Target: a minimum direct gap of 1.315 eV for ZrS3 (P2_1/m), within 0.010 eV. Setting varied: strain along [010] under uniaxial stress. Method: rVV10 in the unnamed plane-wave code. Keep in mind that the calculations are available at -3, -1.5, 0, +1.5 and +3 % and at no other settings.

We start at 0 %. This gives 1.264 eV. Too low. One run is not enough to know which way to go, so the next run is at −1.5 %. It gives 1.156 eV. The last change took us further from the target. Running instead at +3 %, on the opposite side, gives 1.353 eV. A linear estimate from the last two runs puts the target near +2.1 %. We run at +1.5 %, the closest available setting, and get 1.318 eV. This is acceptably close to the target of 1.315 eV, so the search is complete.